**Density of ZnPt (P4/mmm) as a function of biaxial strain in the (001) plane**

At which biaxial strain in the (001) plane does the density of ZnPt (P4/mmm) equal 14.822 g/cm³, within 0.006 g/cm³? The question is answered by PBE calculations in GPAW. The admissible settings for a run are limited to -0.5, 0, +0.5 and +1 %.

The first run, at 0 %, gives 14.858 g/cm³. At this stage the result was too high. It is known that stretching a crystal usually lowers its density. Accordingly, the search moved to +1 %, where the calculated value was 14.778 g/cm³.

The straight line through the two most recent points crosses the target at about +0.45 %. A run at +0.5 %, the nearest available setting, gives 14.823 g/cm³. This result lies within the tolerance, and the search ended.

The following table gives all runs in order of execution.

| strain (%) | density (g/cm³) |
|---|---|
| 0 | 14.858 |
| 1 | 14.778 |
| 0.5 | 14.823 |